### A search through films that contain phosphorus for a wanted electron affinity

This part of the report searches 13 films that contain phosphorus for one with an electron affinity of 3.659 eV, within 0.080 eV, and the electron affinity of each candidate is calculated in turn with PBEsol in GPAW 26.7.0. The band gap of each candidate is already known from earlier calculations and is listed in the table below.

\begin{tabular}{lrrr}
\hline
candidate & crystal structure & film & band gap (eV) \\
\hline
Ga4As3P(010) & Cm & 8.0 Å & 0.99 \\
Al5As3P2(100) & Imm2 & 5.9 Å & 0.23 \\
Ge2PNO(010) & Cc & 6.2 Å & 1.28 \\
B4PN3(11-20) & P3m1 & 6.7 Å & 0.88 \\
TaPO5(100) & P4/nmm & 16.2 Å & 2.62 \\
B2PN(11-20) & P3m1 & 10.1 Å & 0.38 \\
In6Sb2AsP3(010) & Cm & 6.5 Å & 0.44 \\
RuP2(010) & Pnnm & 11.7 Å & 0.41 \\
CdSiP2(11-20) & R3m & 3.9 Å & 1.34 \\
ZnP2(001) & P4\_12\_12 & 18.4 Å & 1.35 \\
BaSrPI(11-20) & R3m & 4.6 Å & 1.39 \\
Al3As2P(100) & I-4m2 & 6.0 Å & 0.24 \\
Al2PN(11-20) & P3m1 & 3.5 Å & 2.58 \\
\hline
\end{tabular}

Previous results for films that contain phosphorus reveal a tendency for a larger band gap to accompany a smaller electron affinity, and the candidates were chosen with this in mind.

I started with RuP2(010), and its electron affinity comes out as 5.037 eV.

The value is above the target, so the search moves to a candidate with a larger band gap. This is BaSrPI(11-20), whose band gap is 1.39 eV, and it gives 1.890 eV.

A straight line through the last two results puts the target at a band gap of about 0.84 eV. Of the remaining candidates, B4PN3(11-20) comes closest with 0.88 eV, and it gives 3.870 eV.

Drawing a straight line through the last two results, the target would be reached at a band gap of about 0.93 eV, so the nearest remaining candidate, Ga4As3P(010) (0.99 eV), was calculated next and gives 4.100 eV.

Contrary to the rule of thumb, the result for Ga4As3P(010) went away from the target, showing that the band gap is not all that counts, and so the search carries on. Since the result is too high, I chose a crystal with a larger band gap next, namely ZnP2(001) (1.35 eV), and it gives 3.658 eV.

This value is sufficiently close to the target, so this crystal is the one the search was aiming for.